# On the biaxial strain in the (100) plane at which GeSnO4 (P2_1/c) attains a prescribed in-plane stress

To find the biaxial strain in the (100) plane that brings the in-plane stress of GeSnO4 (P2_1/c) to 2.324 GPa within 0.400 GPa, a series of PBE calculations was run in VASP 6.6.1. Calculations are, however, available only at -1.5, -0.75, +0.75 and +1.5 %, so the answer must be drawn from these settings alone.

We begin at +1.5 %, which gives 4.072 GPa. Because more stretching needs more tensile stress, a value that is too high indicates which side of the range to explore. The next run, at +0.75 %, yields 2.130 GPa. The target of 2.324 GPa is thereby met to within the tolerance, and the search stops here.